Task: find the biaxial strain in the (001) plane at which the volume per atom of Ag2Mo5 (Fmmm) reaches 15.854 Å³, within 0.020 Å³. Calculations with PET-OMat-S in UPET answer this. The available settings are -2.25, -1.5, -0.75 and 0 %, and nothing in between can be run.

At 0 %, the first result is 16.252 Å³. So far the result is too high, and stretching a crystal usually gives it more volume. That points to -1.5 %, which gives 15.983 Å³. Drawing a straight line through the last two results puts the target at about -2.22 %. The run at -2.25 %, the nearest setting, gives 15.847 Å³. Here the search ends, since the result is within the tolerance.